**The pressure at which SnBi2Te4 (I-4m2) reaches a given lattice parameter a**

At which pressure does the lattice parameter a of SnBi2Te4 (I-4m2) reach 6.1817 Å, within 0.0080 Å? Calculations with PET-OMAD-S in UPET answer this. Runs are possible only at 0, 1, 2, 3 and 4 GPa.

The calculation at 0 GPa comes first. It gives 6.2308 Å. At this point the value is too high. The next setting follows from a known fact: pressure usually shortens the lattice parameters. So we take 1 GPa. This gives 6.1856 Å. That is close enough. The search took two runs.